# Which pressure gives K2GeSnCl6 (P4/mmm) the wanted lattice parameter c

To find the pressure at which the lattice parameter c of K2GeSnCl6 (P4/mmm) is 10.42 Å, within 0.03 Å, I ran a series of calculations with PBEsol in VASP. I should add that I can only run the calculations at 0, 2, 4, 6 and 8 GPa and at nothing in between.

My starting point was 6 GPa, and the result there was 10.10 Å. The value so far was too low, and since pressure usually shortens the lattice parameters, the next setting had to lie on the side that corrects this. I chose 4 GPa, which gave 10.25 Å. A linear estimate from the last two runs gives roughly 1.7 GPa, and since 2 GPa is the nearest available setting, I ran that and obtained 10.43 Å. Since this lies within the tolerance, the search was complete after three runs.

To keep things in one place, I have collected all of those runs below, in the order they were made.

```
pressure (GPa)  c (Å)
6               10.10
4               10.25
2               10.43
```